The question: at which share of B replaced by F does the lattice parameter c of ThCr2B6 (Immm) reach 8.4031 Å, within 0.0200 Å? We answer it with PBEsol calculations in the unnamed code. The available settings are 0, 5.56, 8.33 and 16.67 %. No other values can be run.

First run: 8.33 %. Result: 8.4533 Å. Too high. With one point the direction is unclear. A second run at 0 % gives 8.3139 Å. The linear estimate from the last two runs is about 5.3 %. We take 5.56 %, the closest available setting. The result is 8.3971 Å. The result lies within the tolerance, so the search is over.

Below are all the runs from above. They appear in the order in which they were made.

| share replaced (%) | c (Å) |
|---|---|
| 8.33 | 8.4533 |
| 0 | 8.3139 |
| 5.56 | 8.3971 |